Aim: find the biaxial strain in the (0001) plane at which Al2SbP (R3m) has an in-plane stress of -2.8 GPa, within 0.3 GPa, using PBEsol in GPAW 26.7.0. Settings are limited to -2, -1, +1 and +2 %.

At -1 %, the first run gives -1.4 GPa. The current result is too high. This points to -2 %, because more stretching needs more tensile stress, and the run at -2 % gives -3.0 GPa. With this result inside the tolerance, the search is complete. An interpolation between runs gives about -1.88 % for exactly -2.8 GPa.